# Setting the minimum direct gap of PtO2 (CdI2 type) by adjusting the number of layers

Using WC in SIESTA, we look for the number of layers that brings the minimum direct gap of PtO2 (CdI2 type) to 1.871 eV, within 0.010 eV. For the structures, we used geometries relaxed with PBE+D3(BJ). Any answer must be taken from the settings that can actually be run, which are 1, 2, 3 and 5 layers.

The first run, at 1 layer, gives 2.104 eV. The first run used the setting at one end of the range, and its value came out too high. That leaves only the settings on one side, so 2 layers is tried next. It gives 1.968 eV. Since the last step fell short of the target while moving the right way, we continue to 3 layers. The result is 1.914 eV. The result moved towards the target without reaching it, so 5 layers, further along, is next. It yields 1.870 eV. That is close enough to the target of 1.871 eV, and the search stops after four runs.